The question was at which share of Ge replaced by Si the transverse speed of sound of Ge (diamond) would reach 5.3 km/s, within 0.1 km/s. Calculations with PBE in VASP were used to answer it. No settings other than 0, 12.5, 50, 87.5 and 100 % could be used for the runs.

At 50 %, the first calculation yielded 3.8 km/s. As the result lay below the target and the direction was not yet known, a second run was made at 12.5 %. This gave 3.1 km/s. Since the last step had gone in the wrong direction, 100 %, on the other side, was taken next. It gave 5.2 km/s. The result was therefore close enough to the target of 5.3 km/s, and no further runs were made.